Target: a volume per atom of 21.877 Å³ (within 0.050 Å³) for Al3Ga2In3P8 (Cm). The biaxial strain in the (001) plane is varied and each setting is calculated with PBEsol in VASP. Calculations are available only at -1.5, -0.75, 0, +0.75 and +1.5 %.

The search begins at 0 % with a result of 22.073 Å³. So far the value is too high. It is known that stretching a crystal usually gives it more volume. Accordingly −1.5 % is tried next and yields 21.628 Å³. Drawing a straight line through the last two runs puts the target near −0.66 %. The closest available setting is −0.75 %, which gives 21.850 Å³. The result lies within the tolerance, and the search stops here.